Calculations with PET-OMat-S in UPET are used to determine the thickness of a film with (100) faces at which SiC (C2/m) has a mean nearest-neighbour distance of 1.742 Å, within 0.002 Å. Runs can be carried out at 5, 10, 14.9 and 19.9 Å, and at no other settings.

At 10 Å, the initial calculation yields 1.730 Å. This is below the target, and a single run does not show in which direction to move, so a second run is made at 14.9 Å. It gives 1.736 Å. Although the last step went the right way, it fell short, so the next run is made further on at 19.9 Å. It yields 1.742 Å. In total three runs were needed, as this result falls within the tolerance.